# Target in-plane stress for MgZn3O4 (P3m1): search over biaxial strain in the (0001) plane

At which biaxial strain in the (0001) plane does the in-plane stress of MgZn3O4 (P3m1) come to -4.31 GPa, within 0.40 GPa? Calculations with PET-OMat-S+D3(BJ) in UPET 0.3.1 are used to answer this. Runs can be performed at -2, -1, +1 and +2 %, and at no other setting.

A first calculation at +1 % gives 1.96 GPa. It is known that more stretching needs more tensile stress. As the value was too high, the search moved to -2 %, and the result was -4.41 GPa.

The deviation from the target is within the tolerance. The search therefore ends. Between the runs, the interpolated setting for exactly -4.31 GPa is about -1.95 %.